Reaching a wanted lattice parameter c in LaCu2 (P6/mmm) by adjusting the pressure

We now ask at which pressure the lattice parameter c of LaCu2 (P6/mmm) reaches 3.72 Å, to within 0.01 Å, and we answer this with calculations using PET-OMat-S in UPET. The only settings at which we can run the calculation are 0, 1, 2 and 3 GPa.

The first run, at 0 GPa, gives 3.80 Å.

We know that pressure usually shortens the lattice parameters. With the current value too high, this points us toward 2 GPa, and the run there gives 3.72 Å.

This meets the target of 3.72 Å within the tolerance, which brings the search to an end.